### Target band gap in crystals of space group R-3m

The task is to find, among 13 crystals of space group R-3m, one with a band gap of 5.52 eV, within 0.20 eV. Candidates are calculated one by one with PBEsol+D3(BJ) in SIESTA 5.4.2. The volume per atom of every candidate has been calculated before. These values appear in the table.

```
candidate  volume per atom (Å³)
LaOF                       15.4
Bi2Te3                     32.6
KLaS2                      27.2
KBiS2                      25.9
LaAgF4                     15.6
NaTlO2                     13.2
LuOF                       12.1
Ca3P2O8                    11.0
BaMgC2O6                   11.9
KLaTe2                     35.6
Bi2S3                      24.2
Ca3As2O8                   12.2
SrCa2P2O8                  11.3
```

Among crystals of space group R-3m, those with a larger volume per atom mostly have a smaller band gap. We use this trend to choose the next candidate. First comes KLaS2. The calculated band gap is 2.34 eV. The value falls short. A smaller volume per atom should help, so NaTlO2 (13.2 Å³) is next. It gives 0.68 eV. The result for NaTlO2 moved away from the target, against the rule of thumb. So the volume per atom is not all that counts. The search continues. Since the result is too low, the next choice is Ca3P2O8, with a smaller volume per atom of 11.0 Å³. The calculation gives 5.55 eV. This crystal meets the target. No further candidates are needed.